# Minimum optical phonon frequency of ZnO (wurtzite) as a function of strain along [11-20] under uniaxial stress

The strain along [11-20] under uniaxial stress required for ZnO (wurtzite) to have a minimum optical phonon frequency of 115.0 cm⁻¹, within a tolerance of 2.0 cm⁻¹, is found through a series of Tersoff calculations in LAMMPS. Runs can be carried out at -1.5, -0.75, 0, +0.75 and +1.5 %, and at no other setting.

The first run, at −0.75 %, gives 104.0 cm⁻¹. This value is too low, and a single run does not show which direction to take, so a second run is made at −1.5 %. It gives 92.4 cm⁻¹. Following a straight line through the two latest results leads to about −0.04 %. The nearest setting, 0 %, produces 115.8 cm⁻¹. This is within the tolerance, and the search ends after three runs.

The table below collects the runs described above in chronological order.

| strain (%) | min. optical phonon at Γ (cm⁻¹) |
|---|---|
| −0.75 | 104.0 |
| −1.5 | 92.4 |
| 0 | 115.8 |